## Searching crystals that contain titanium for a wanted bulk modulus

The goal here is to find, among 12 crystals that contain titanium, one with a bulk modulus of 263.83 GPa, within 6.00 GPa. Candidates were calculated one after another with PET-MAD-S 1.6 in UPET 0.3.1. The formation energy of each candidate is known from earlier calculations and listed below.

<table>
<tr><th>candidate</th><th>structure</th><th>formation energy (eV/atom)</th></tr>
<tr><td>TiNbSi3Ge</td><td>C2</td><td>-0.484</td></tr>
<tr><td>ZrHf2TiN4</td><td>I-4m2</td><td>-1.931</td></tr>
<tr><td>HfTiC2</td><td>P4/mmm</td><td>-1.039</td></tr>
<tr><td>Ti2TaWN2</td><td>P4mm</td><td>-0.624</td></tr>
<tr><td>Ti2AlGa</td><td>Pmmm</td><td>-0.506</td></tr>
<tr><td>ZrHfTi6N8</td><td>P2/m</td><td>-1.954</td></tr>
<tr><td>TiZnCu2S4</td><td>I-42m</td><td>-0.931</td></tr>
<tr><td>Ti3V2CN4</td><td>R3m</td><td>-1.535</td></tr>
<tr><td>TiTa2N3</td><td>I4/mmm</td><td>-1.363</td></tr>
<tr><td>Ti2VCN2</td><td>I4/mmm</td><td>-1.517</td></tr>
<tr><td>TiNbB</td><td>P3m1</td><td>-0.320</td></tr>
<tr><td>TiWMo2Ge8</td><td>Pm</td><td>-0.132</td></tr>
</table>

Among crystals that contain titanium, a higher formation energy has mostly gone with a lower bulk modulus in earlier results, and the search uses this.

1. The first candidate is TiNbB, whose bulk modulus comes out at 141.71 GPa.
2. That is too low, so a crystal with a lower formation energy comes next: Ti2VCN2, with a formation energy of -1.517 eV/atom. It gives 253.60 GPa.
3. The last two results, joined by a straight line, suggest a formation energy of about -1.626 eV/atom. The nearest candidate still available is Ti3V2CN4 at -1.535 eV/atom. It gives 267.51 GPa.

This crystal meets the target of 263.83 GPa and is the one we wanted. The search took three runs.